Consider WMoS4 (P-6m2). Calculations with SevenNet-0+D3(BJ) in SevenNet are used to find the pressure at which its lattice parameter c equals 11.889 Å, to within 0.008 Å. Only the settings 0, 0.5, 1 and 1.5 GPa are open to calculation, so the search proceeds over this list alone.

Starting at 1.5 GPa, we find 11.797 Å. At this stage the value is too low. It is known that pressure usually shortens the lattice parameters, and so the setting 1 GPa should bring the value closer to the target. The run gives 11.842 Å. If the last two results are joined by a straight line, the target falls at about 0.48 GPa. We calculate at 0.5 GPa, the available setting nearest to it, and get 11.895 Å. This falls within the tolerance, and with it the search ends after three runs in all.

The following table brings the runs together in the order in which they were made, so the steps of the exercise can be followed at a glance.

```
pressure (GPa)   c (Å)
1.5             11.797
1               11.842
0.5             11.895
```